Target: a mean nearest-neighbour distance of 2.03 Å, within 0.04 Å, among 14 crystals of space group I4/mmm. Candidates were calculated one by one with TPSS in VASP 6.6.1. The mean atomic mass is already known for each candidate:

| candidate | mean atomic mass (u) |
|---|---|
| Zr2Cd | 98 |
| ZrAl3 | 43 |
| GaIn2N3 | 57 |
| Ti2Cd | 69 |
| Hf2Cd | 156 |
| Ba2BeN2 | 62 |
| AuSn2 | 145 |
| Al2GaN3 | 28 |
| Ti2RuMo2 | 78 |
| TaGa3 | 98 |
| Rh | 103 |
| Ta2O5 | 63 |
| Au | 197 |
| Ba2CaN2 | 69 |

Among earlier results for crystals of space group I4/mmm, those with a higher mean atomic mass mostly have a larger mean nearest-neighbour distance, which guides the choice here.

First up is Ba2CaN2: its mean nearest-neighbour distance comes out at 2.49 Å. That is too high, so next is a crystal with a lower mean atomic mass: Al2GaN3, at 28 u. It gives 2.03 Å. So this is the one, and the search is complete after two runs.